## Finding the pressure that gives GeSn (zinc blende) a target mean nearest-neighbour distance

For GeSn (zinc blende), we search for the pressure that gives a mean nearest-neighbour distance of 2.629 Å within 0.004 Å, using PBE in Quantum ESPRESSO 7.5. A run is possible at 0, 1.5, 3, 4.5 and 6 GPa, and at no setting in between or beyond.

The first run, at 0 GPa, gives 2.689 Å.

The current value is too high, and pressure usually brings the atoms closer together. The search therefore continues with 3 GPa, where it finds 2.638 Å.

The last step goes the right way but not far enough, so the next run moves on to 4.5 GPa. It gives 2.617 Å.

The search ends without a match. The target of 2.629 Å lies between the results for the neighbouring settings 3 GPa and 4.5 GPa, yet both miss the tolerance. Of the two, 3 GPa comes closest with 2.638 Å. Linear interpolation puts the target at roughly 3.6 GPa.